## Tuning the Fermi velocity of CdHgO2 (P4/mmm) by biaxial strain in the (001) plane

Using VASP 6.6.1 with PBE, the search determines the biaxial strain in the (001) plane at which the Fermi velocity of CdHgO2 (P4/mmm) equals 3.56 ×10⁵ m/s, within a tolerance of 0.02 ×10⁵ m/s. Runs are possible only at the following settings: 0, +0.8, +1.6 and +2.4 %.

A first calculation at +2.4 % yields 3.78 ×10⁵ m/s. With the starting setting at the edge of what is available and its result above the target, the search can only proceed in one direction. It moves to +0.8 %, where the calculation returns 3.57 ×10⁵ m/s. The result is within the tolerance, so the workflow accepts it and stops the search.